Target: a volume per atom of 13.70 Å³, within 0.20 Å³, among 9 crystals that contain oxygen. Each candidate is calculated separately with HSE06 in the unnamed code.

For reference, the mean atomic mass of each candidate, known beforehand:

| candidate | mean atomic mass (u) |
|---|---|
| SrNb6O16 (Amm2) | 39.2 |
| HfZn2SiO6 (R3) | 43.3 |
| SrZn2O3 (Cmmm) | 44.4 |
| CaHf2PbO6 (Imm2) | 70.0 |
| MnWO4 (P2/c) | 50.5 |
| MgGaInO4 (R3m) | 39.0 |
| YIn3O6 (R3) | 52.9 |
| Ba4CdO5 (I4/m) | 74.2 |
| La2GaAg3O6 (C2/m) | 63.9 |

The choice leans on earlier results for crystals that contain oxygen, where a higher mean atomic mass has mostly meant a larger volume per atom.

First candidate: Ba4CdO5. Its volume per atom comes out at 19.41 Å³.

The result is above the target, so the next candidate should have a lower mean atomic mass. SrZn2O3 has 44.4 u and comes out at 14.04 Å³.

A linear estimate from the two most recent results suggests a mean atomic mass of approximately 42.5 u. The nearest remaining candidate is HfZn2SiO6, with 43.3 u, which yields 9.96 Å³.

Nothing found after three runs. The goal was 13.70 Å³, and the results point to a mean atomic mass somewhere between 43.3 u and 44.4 u. No candidate left to try sits in that range. The nearest value came from SrZn2O3, with 14.04 Å³.